Step by step: reaching a chosen basal-plane lattice thermal conductivity at 300 K in GaAlAs2 (P-4m2) by changing the biaxial strain in the (110) plane

Our question is simple to state: what biaxial strain in the (110) plane brings the basal-plane lattice thermal conductivity at 300 K of GaAlAs2 (P-4m2) to 40.06 W/(m K), to within 0.20 W/(m K)? Calculations with PET-MAD-S 1.6 in UPET 0.3.1 will tell us. Runs are available at -1.2, 0, +1.2 and +2.4 % and at no other settings.

Starting at 0 %, the calculation returns 42.41 W/(m K). We are above the target, so we need a second point to see the trend. At +1.2 % we get 41.49 W/(m K). Drawing a straight line through the last two results, we expect the target near +3.1 %. We run at +2.4 %, the closest setting we can use, and get 40.08 W/(m K). This result is close enough to the target, so the search stops after three runs.